The search described below seeks the pressure at which SeCO (R3m) has an exciton binding energy of 2.90 eV, within 0.08 eV, with every run done with HSE06+BSE in VASP. Before these calculations, all structures were relaxed with HSE06+D3. Runs are available at 0, 1, 2 and 4 GPa and at no other settings, which means the setting in question can only be one of these.

At 0 GPa, the first value obtained is 3.55 eV. The first run sat at one end of the available settings, and its value came out too high. That left settings on one side only, so the search moved to 2 GPa, which gave 2.50 eV. From a straight line through the last two runs, the target should be reached at about 1.2 GPa. The next run is therefore made at 1 GPa, the nearest setting available, and gives 2.88 eV. This satisfies the tolerance, and the search is complete.